At which biaxial strain in the (110) plane does the volume per atom of Rh (fcc) come to 13.636 Å³, within 0.040 Å³? This is determined by calculations with OFR2 in VASP 6.6.1. Calculations are restricted to the settings -2, -1, 0, +1 and +2 %.

Run 1 at 0 %: 13.555 Å³. Status: the value is too low. It is known that stretching a crystal usually gives it more volume. Setting +1 % lies on the side this indicates, and its result is 13.749 Å³. Neither 0 % nor +1 % gives a result within tolerance, although the target of 13.636 Å³ lies between them and no setting exists in between. The better of the two is 0 %, at 13.555 Å³. A linear estimate places the target at approximately +0.4 %.